**Searching crystals that contain boron for a target band gap**

This search covered 12 crystals that contain boron and sought a band gap of 1.33 eV, within 0.10 eV. Each candidate was calculated individually with PBEsol using PySCF. The calculations were carried out on structures relaxed with PBE.

The following table contains the mean atomic mass of all candidates, which was known in advance.

| candidate | mean atomic mass (u) |
|---|---|
| AlBPN (P3m1) | 20.7 |
| B2SbP3 (P3m1) | 39.4 |
| Nb3B2 (P4/mbm) | 60.1 |
| AlGaBN3 (P3m1) | 24.9 |
| AlBSbAs (R3m) | 58.6 |
| Ta2NbB2 (P4/mbm) | 95.3 |
| InB2N3 (Cm) | 29.7 |
| AlB3N4 (P-43m) | 14.4 |
| InBAsP (Pmm2) | 57.9 |
| AlB5P6 (Cm) | 22.2 |
| AlBN2 (P-4m2) | 16.5 |
| TaNb2B2 (P4/mbm) | 77.7 |

Candidates were chosen according to earlier findings for crystals that contain boron, in which a higher mean atomic mass mostly accompanied a smaller band gap.

We began with AlB5P6, which gave 0.88 eV. As the result was too low, AlB3N4 followed, with a lower mean atomic mass of 14.4 u. It gave 3.44 eV. A linear estimate based on the last two results gave a mean atomic mass of about 20.8 u. The candidate AlBPN, with 20.7 u, was closest and resulted in 1.26 eV. The search among crystals ended here, as this candidate matched the target within the tolerance.